This section looks for a crystal among 9 films with (110) faces whose work function is 3.847 eV, give or take 0.040 eV. Candidates are calculated one by one with PBEsol in GPAW. The mean nearest-neighbour distance of every candidate is already known from earlier calculations. The table below collects these values.

| candidate | crystal structure | film | mean nearest-neighbour distance (Å) |
|---|---|---|---|
| TiNbGe4(110) | F222 | 4.3 Å | 2.5899 |
| Sn(110) | I4_1/amd | 4.1 Å | 2.9162 |
| Al3Ru2(110) | I4/mmm | 8.7 Å | 2.5245 |
| Al2CoCu(110) | P4/mmm | 8.0 Å | 2.4368 |
| WMoSi4(110) | P4/mmm | 4.5 Å | 2.5197 |
| AlRu2Mo(110) | Heusler | 4.3 Å | 2.4731 |
| ScS(110) | rock salt | 14.6 Å | 2.5349 |
| FeCo(110) | CsCl type | 5.9 Å | 2.3981 |
| Mn2AlW(110) | Heusler | 6.2 Å | 2.4930 |

The choice is guided by earlier results for films with (110) faces: those whose mean nearest-neighbour distance is larger mostly have a work function that is smaller. The search opens with ScS(110), and its work function is 3.134 eV. The value falls short, so we move to FeCo(110), with a smaller mean nearest-neighbour distance of 2.3981 Å, and obtain 4.986 eV. The last two results, joined by a straight line, suggest a mean nearest-neighbour distance of about 2.4822 Å. The closest remaining match is AlRu2Mo(110), with 2.4731 Å, giving 4.774 eV. That is too high, so we turn to a crystal with a larger mean nearest-neighbour distance: Al3Ru2(110), whose mean nearest-neighbour distance is 2.5245 Å. It gives 4.673 eV. Where does this leave the search? Judging by the results and the rule used to choose candidates, the wanted mean nearest-neighbour distance lies between 2.5245 Å and 2.5349 Å. None of the remaining candidates sits in that window, so the search ends after four runs. The best we found was 3.134 eV for ScS(110).